Determination of the biaxial strain in the (0001) plane at which ZrHfS4 (P-3m1) attains a prescribed effective hole mass

The biaxial strain in the (0001) plane at which the effective hole mass of ZrHfS4 (P-3m1) reaches 0.672 mₑ, within 0.004 mₑ, is determined from calculations with PBE+D3(BJ) in VASP. The set of settings for which runs are possible is limited to -2.4, -1.2, 0, +1.2 and +2.4 %.

Starting at +1.2 %, the calculation yields 0.665 mₑ.

With the value too low and the direction of change not yet known, a second setting, +2.4 %, is tried. This gives 0.674 mₑ. Since the deviation from 0.672 mₑ is within the tolerance, this setting was accepted and the search was terminated after two runs.